**Tuning the volume per atom of VW2MoS8 (Pmm2) by strain along [001] under uniaxial stress**

Calculations with GFN1-xTB, carried out in tblite 0.8.0, are used to find the strain along [001] under uniaxial stress that brings the volume per atom of VW2MoS8 (Pmm2) to 16.785 Å³, within 0.020 Å³. Runs exist for -2, -1, 0, +1 and +2 % only.

At +1 %, the starting point, the result is 16.655 Å³.

Given that stretching a crystal usually gives it more volume, and that the present result is too low, the search continues with +2 %. The value there is 16.776 Å³. Here the result is close enough to 16.785 Å³ to fall within the tolerance, which ends the search.